The 12 candidates are crystals of space group P-3m1, and the aim is an elastic constant C13 of 259.98 GPa within 3.00 GPa. Calculations use PET-MAD-S 1.6 in UPET 0.3.1, one candidate per run. Earlier calculations give the following values of mean nearest-neighbour distance for the candidates.

| candidate | mean nearest-neighbour distance (Å) |
|---|---|
| Ba2MgBr6 | 3.020 |
| Mg2CdBi2 | 2.983 |
| Ba2MgF6 | 2.343 |
| Sb3Se2S | 2.918 |
| Lu2ScTl9 | 3.280 |
| Ba2MgCl6 | 2.855 |
| MgPb2F6 | 2.273 |
| NbMo2N3 | 2.187 |
| CaAg2S2 | 2.677 |
| WMo2S9 | 2.324 |
| Rb2LiRhBr6 | 2.745 |
| AlAuSn2 | 2.765 |

Earlier results for crystals of space group P-3m1 show that those with a larger mean nearest-neighbour distance mostly have a lower elastic constant C13. This was used to guide the choice.

First candidate: Ba2MgF6. Result: 47.67 GPa.

Since the last value falls short of the target, a candidate with a smaller mean nearest-neighbour distance is chosen. NbMo2N3 (2.187 Å) gives 259.07 GPa.

The target of 259.98 GPa is met by this crystal. The search is complete after two runs.